At which pressure does the lattice parameter b of GeSb2Te3Se (Imm2) come to 5.912 Å, to within 0.006 Å? This question is addressed through PBEsol calculations carried out in VASP 6.6.1. The runs are restricted to 0, 1, 2 and 3 GPa, and no other settings are available.

The initial run was made at 0 GPa and produced 5.997 Å. The value obtained so far is too high. Since pressure usually shortens the lattice parameters, the next run was made at 1 GPa, which gives 5.958 Å.

A straight line through the last two runs reaches the target at about 2.2 GPa. The nearest available setting is 2 GPa, which gave 5.925 Å. The last step went in the right direction but not far enough, so the next run was made further on, at 3 GPa. It gave 5.896 Å. No setting was found. The settings 2 GPa and 3 GPa are neighbours, and their results enclose the target of 5.912 Å, but each lies outside the tolerance. The result of 2 GPa, 5.925 Å, is the closer one. By linear interpolation, the target corresponds to approximately 2.4 GPa.

All of the runs discussed in this section are collected below in chronological order.

| pressure (GPa) | b (Å) |
|---|---|
| 0 | 5.997 |
| 1 | 5.958 |
| 2 | 5.925 |
| 3 | 5.896 |